### Pt2Se3S (P3m1): reaching a target density by varying the share of Se replaced by Te

Using GPAW 26.7.0 with PBE+D3(BJ), we search for the share of Se replaced by Te at which the density of Pt2Se3S (P3m1) equals 10.04 g/cm³ to within 0.03 g/cm³. Calculations can be run only at the settings 0, 33.3, 66.7 and 100 %.

We start with 0 % and obtain 9.58 g/cm³.

Since the first run sat at an extreme setting and gave too low a value, only one direction is left to search. The next run used 66.7 %. It gave 10.04 g/cm³.

With this, the target of 10.04 g/cm³ is met within the tolerance, and we stop.